The question is which pressure brings the minimum direct gap of LuPO4 (I4_1/amd) to 6.169 eV, within 0.030 eV. It is answered with PBEsol in VASP. Values are available at 0, 5, 10 and 15 GPa. Other settings have no entries.

At 0 GPa, the first run gives 5.931 eV. At the end setting of the first run, the value was too low. So the search can only move one way. 5 GPa comes next, with a result of 6.170 eV.

This is within the tolerance. The search ends here. The runs can be interpolated. This puts exactly 6.169 eV at about 4.98 GPa.